A series of PBE calculations in GPAW was undertaken to establish the pressure at which the mean nearest-neighbour distance of TaC (rock salt) lies within 0.0010 Å of 2.2249 Å. It should be noted that results can be obtained only at 0, 2.5, 5, 7.5 and 10 GPa.

The initial run was made at 0 GPa and produced 2.2386 Å.

Because pressure usually brings the atoms closer together, a value that is too high indicates which side of the range to pursue. The run at 2.5 GPa was chosen on that basis and yields 2.2330 Å.

A straight line through the last two runs reaches the target at about 6.1 GPa. The nearest available setting is 5 GPa, which gave 2.2276 Å.

The direction of the last step was correct, but its size was not sufficient. Proceeding further to 10 GPa gave 2.2172 Å.

The target is bracketed by the runs at 5 GPa and 10 GPa. An intermediate setting, 7.5 GPa, gives 2.2223 Å.

The search ends without a setting that satisfies the tolerance. The target of 2.2249 Å falls between the results for the adjacent settings 5 GPa and 7.5 GPa, and both remain outside the tolerance. Of these, 7.5 GPa comes closest, giving 2.2223 Å. A straight line between the two results would reach the target at about 6.3 GPa.